Finding a crystal with a set work function among films that contain indium

Runs with PBE in VASP are used to find a crystal with a work function of 4.370 eV, within 0.040 eV. There are 11 films that contain indium to choose from, and they are calculated one at a time.

For each candidate, the mean nearest-neighbour distance is already known from previous calculations. The table collects these values.

| candidate | crystal structure | film | mean nearest-neighbour distance (Å) |
|---|---|---|---|
| In3Sn(111) | – | 9 Å, Sn at the surface | 3.13 |
| Li3In(110) | Fm-3m | 4.7 Å | 2.87 |
| Al5In(010) | C2/m | 13.6 Å | 2.87 |
| InAg(11-20) | WC type | 9.7 Å | 2.88 |
| In4NiAg(100) | I422 | 6.8 Å | 2.68 |
| In2Ni2CuSb2(001) | – | 10 Å, Cu at the surface | 2.61 |
| Al2In3P5(110) | – | 10 Å, Al at the surface | 2.57 |
| Mg5In(10-10) | P-62m | 9.6 Å | 3.12 |
| In4Sb2PN(11-20) | – | 8 Å, N at the surface | 2.43 |
| YIn3(111) | Cu3Au type | 5.4 Å | 3.06 |
| GaInPt(110) | half-Heusler | 11.1 Å | 2.67 |

Within films that contain indium, the work function is mostly smaller where the mean nearest-neighbour distance is larger. This rule from earlier results directs the search. The first run is for Al2In3P5(110). It gives 4.883 eV. The result is too high. So the search turns to a larger mean nearest-neighbour distance. The choice is Li3In(110), at 2.87 Å. Its result is 3.133 eV. A straight line through the last two results puts the target at a mean nearest-neighbour distance of about 2.66 Å. Among the remaining candidates, GaInPt(110) comes nearest, at 2.67 Å. It gives 4.350 eV. The target of 4.370 eV is reached within the tolerance. This crystal is the answer, found after three runs.